The volume per atom of Al4CuRu (P4/mmm) as we varied the biaxial strain in the (110) plane

We used GPAW with PBEsol to work out which biaxial strain in the (110) plane gave Al4CuRu (P4/mmm) a volume per atom of 16.209 Å³, allowing 0.020 Å³ either way. Only the settings -1.5, -0.75, 0, +0.75 and +1.5 % are admissible for the calculations.

To begin with we ran at 0 %, and the result was 16.453 Å³. At this point the value was too high. We knew that stretching a crystal usually gives it more volume, so we moved to −0.75 %, which gave 16.336 Å³.

Joining the last two results with a straight line pointed to about −1.56 % for the target. The run at −1.5 %, the nearest available setting, gave 16.217 Å³. This result was close enough to the target of 16.209 Å³, and the search ended after three runs.